## Tuning Si2N2O (Cmc2_1) to a wanted band gap by varying the strain along [001] under uniaxial stress

At what strain along [001] under uniaxial stress does Si2N2O (Cmc2_1) reach a band gap of 4.982 eV, to within 0.006 eV? Calculations with PBE+D3(BJ) in GPAW can settle this. The crystal structures were relaxed beforehand with PBE, not with the method used for these values. You can't pick an arbitrary value here. Runs are possible only at -1, -0.5, 0, +0.5 and +1 %.

The run at 0 % is the starting point, and it yields 5.052 eV. Too high, but a single run doesn't show the trend. A second run at +1 % gives 4.983 eV. That is within the tolerance, so the search stops here.